Crystals of space group Pmmm: which one has the wanted density

We look for a density of 3.91 g/cm³, within 0.09 g/cm³, among 12 crystals of space group Pmmm. One crystal is calculated at a time. The method is PBE+D3(BJ), and the program is CP2K 2026.2. The mean atomic mass is already known for each candidate. It is listed below.

```
candidate  mean atomic mass (u)
CsCdIF2                    82.0
Li2Al3Ga                   27.4
Sn2INF4                    56.8
ZnAlCuAs2                  61.2
Sn2NClF4                   45.4
LiAlPbAs2                  78.2
ZnAlCuP2                   43.6
Te3O4                      63.8
AlAuPbAs2                 116.2
SnSiO4                     35.1
AlCuPbAs2                  89.5
CsPbIF2                   101.0
```

Earlier results for crystals of space group Pmmm show a trend. Those with a higher mean atomic mass mostly have a higher density. This trend guides the choice of candidates. Candidate one is CsPbIF2. Its calculated density is 5.34 g/cm³. The value is too high. The next crystal, Te3O4, has a lower mean atomic mass of 63.8 u. The result is 4.67 g/cm³. The result is above the target. The next candidate should have a lower mean atomic mass. That is Sn2NClF4, at 45.4 u, which gives 3.56 g/cm³. The last two results, joined by a straight line, suggest a mean atomic mass of about 51.2 u. Sn2INF4 is nearest among those left, at 56.8 u. It gives 3.96 g/cm³. The result is within the tolerance of the target. This crystal is the answer, found after four runs.